We determine at what strain along [11-20] under uniaxial stress the mean nearest-neighbour distance of Ti2TaNbCo8 (R3m) comes to 2.4295 Å within a tolerance of 0.0010 Å. The calculations are carried out with PBEsol in VASP 6.6.1. Within the present set of calculations, the setting can take only the values 0, +1.5, +3 and +4.5 %, and values in between are not accessible.

A first calculation at 0 % gives a value of 2.4322 Å. The extreme setting used in the first run produced a value that was too high, which leaves only one side of the range open. The run with +3 % follows and gives 2.4267 Å. Drawing a straight line through the two most recent results, we estimate that the target is reached near +1.5 %. We therefore run at +1.5 %, the closest available setting, and obtain 2.4294 Å. The target of 2.4295 Å is thus met within the tolerance, which concludes the search.